# Screening films that contain tellurium by work function

Calculations with PBEsol in the unnamed plane-wave code are used to find which of 13 films that contain tellurium reaches a work function of 4.46 eV, within 0.06 eV. We go through the candidates one by one.

We start from values found in earlier calculations. The following table gives the mean nearest-neighbour distance for each candidate.

```
candidate,crystal structure,film,mean nearest-neighbour distance (Å)
PtSnTe4(110),Imma,8.5 Å,2.693
HfGeTe(100),–,"10 Å, Ge at the surface",2.803
FeCoTe2(100),Imm2,9.8 Å,2.454
ScTe(11-20),NiAs type,14.1 Å,2.856
Cr2Te3(11-20),R-3,13.5 Å,2.643
YbZnTe2(001),–,"12 Å, Zn at the surface",2.933
PdPtTe4(010),P2_1/c,13.5 Å,2.687
RuTeSe(010),Pmn2_1,6.2 Å,2.431
Mn2TeSe(11-20),R3m,6.3 Å,2.506
La3PTe2(110),I4/mmm,6.3 Å,2.970
PbTe(11-20),NiAs type,6.7 Å,3.145
Ba3Tl2Mo15Te15(0001),–,"11 Å, Tl at the surface",2.787
In5TlTe3(110),–,"12 Å, Tl at the surface",2.954
```

We can make use of earlier results for films that contain tellurium. In those, the mean nearest-neighbour distance and the work function mostly move in opposite directions, so a larger mean nearest-neighbour distance points to a smaller work function.

Our first calculation is for PdPtTe4(010). The work function is 4.58 eV.

The value is above the target. We therefore choose PtSnTe4(110), which has a larger mean nearest-neighbour distance of 2.693 Å, and obtain 4.80 eV.

With PtSnTe4(110) we moved away from the target, not toward it. The mean nearest-neighbour distance is a guide, not a rule, so the search continues. We are above the target, so the next crystal should have a larger mean nearest-neighbour distance. HfGeTe(100) fits, with 2.803 Å, and gives 4.40 eV.

We are now within the tolerance, so this is the crystal the search was meant to find.